Which thickness of a film with (110) faces gives TaNiSi (half-Heusler) the density of states near the Fermi level we want

At what thickness of a film with (110) faces does the density of states near the Fermi level of TaNiSi (half-Heusler) come to 1.47 states/eV per atom (within 0.05 states/eV per atom)? To find out, we ran PBEsol calculations in GPAW 26.7.0. Runs can only be done at the following settings: 4, 6, 7.9 and 9.9 Å.

We start at 9.9 Å and get 0.38 states/eV per atom. With the first run at one end of the range and its value too low, the remaining choices all lie on one side. Running 6 Å gives 0.64 states/eV per atom. That moved in the right direction, just not far enough. The next run is at 4 Å, with a result of 1.47 states/eV per atom. This falls inside the tolerance, so the search is finished.